Setting the mean nearest-neighbour distance of WMoTe4 (single layer) by biaxial strain in its plane

This search determines the biaxial strain in its plane that brings the mean nearest-neighbour distance of WMoTe4 (single layer) to 2.687 Å (tolerance 0.001 Å). Each run is an LDA calculation in GPAW. Runs are available only at -1.5, -0.75, 0, +0.75 and +1.5 %.

We begin at 0 % and obtain 2.683 Å. The result so far is too low. Since stretching a crystal usually moves its atoms apart, the next run uses +1.5 %, which gives 2.692 Å. A straight line through the last two runs reaches the target at about +0.67 %. The nearest available setting, +0.75 %, gives 2.687 Å. The value falls inside the tolerance, and the search ends here.